## Finding a crystal with a chosen ionisation energy among films with (11-20) faces

An ionisation energy of 5.18 eV, to within 0.08 eV, is sought among 11 films with (11-20) faces. Each candidate in turn is calculated with PBE+D3 in VASP 6.6.1. Before these calculations, the crystal structures were relaxed with PBE.

For each candidate, the band gap is already known from previous calculations and is tabulated below.

```
candidate       crystal structure    film  band gap (eV)
MgCdTe2(11-20)                R3m   9.3 Å           1.85
LaAgO2(11-20)                R-3m   5.8 Å           2.14
Al2AsP(11-20)                 R3m   9.9 Å           0.90
MgZnO2(11-20)                 R3m   9.8 Å           1.84
Al2BiAs(11-20)               P3m1  10.7 Å           0.76
Ga2O3(11-20)                  R-3  10.2 Å           1.99
Al3As2P(11-20)               P3m1   4.0 Å           2.04
CaGaGeH(11-20)               P3m1  10.4 Å           0.53
CuCl(11-20)              wurtzite   7.7 Å           1.42
MgCdSe2(11-20)               P3m1   4.3 Å           2.59
ZnSiN2(11-20)                 R3m   9.3 Å           1.13
```

The choice is guided by earlier results for films with (11-20) faces: within that group, those with a larger band gap mostly show a higher ionisation energy. First, MgCdSe2(11-20) is calculated, giving an ionisation energy of 6.18 eV. Since the result exceeds the target, MgCdTe2(11-20) is chosen next for its smaller band gap of 1.85 eV. Its value is 5.59 eV. A straight line through the last two results puts the target at a band gap of about 1.34 eV. Of the candidates left, CuCl(11-20) comes closest (1.42 eV), and it gives 5.09 eV. The value is too low. A crystal with a larger band gap is taken next, MgZnO2(11-20) (1.84 eV), and gives 5.53 eV. Summary of the unsuccessful search: according to the rule used and the results to date, the required band gap lies between 1.42 eV and 1.84 eV. No candidate left untried falls in that range. Closest value: 5.09 eV, obtained for CuCl(11-20).